**Finding the pressure that gives Sr3ZrHfTiO9 (Amm2) a chosen lattice parameter a**

What pressure gives Sr3ZrHfTiO9 (Amm2) a lattice parameter a of 3.953 Å, within 0.007 Å? LDA calculations in VASP 6.6.1 provide the answer. Calculations are available only at 0, 3, 6 and 12 GPa.

The first run, at 0 GPa, gives 4.008 Å. 3 GPa comes next and gives 3.986 Å. It was chosen because the value so far is too high and pressure usually shortens the lattice parameters.

The last two runs, joined by a straight line, point to about 7.5 GPa. At 6 GPa, the nearest available setting, the value is 3.966 Å. Since the last step fell short, the search moves on to 12 GPa, which gives 3.929 Å. The target of 3.953 Å falls between the results for the adjacent settings 6 GPa and 12 GPa, and neither is within the tolerance. Interpolation gives about 8.1 GPa. Of the settings available, 6 GPa is closest, with 3.966 Å.